Here is the question. At which pressure does the volume per atom of Ge5SnN8 (R-3m) reach 10.417 Å³, within 0.020 Å³? We answer it with PET-MAD-S 1.6 calculations in UPET 0.3.1. Nothing between the listed points is computed. The available settings are 0, 2, 4 and 8 GPa.

First try: 0 GPa. That gives 10.463 Å³.

Right now we are too high. From physics, pressure lowers the volume per atom. So the next run should use 2 GPa. That run gives 10.369 Å³.

We have bracketed 10.417 Å³ between 0 GPa and 2 GPa. There is no setting between these two. Neither result is close enough. The best we have is 0 GPa, at 10.463 Å³. Interpolating linearly, the target would sit at about 1.0 GPa.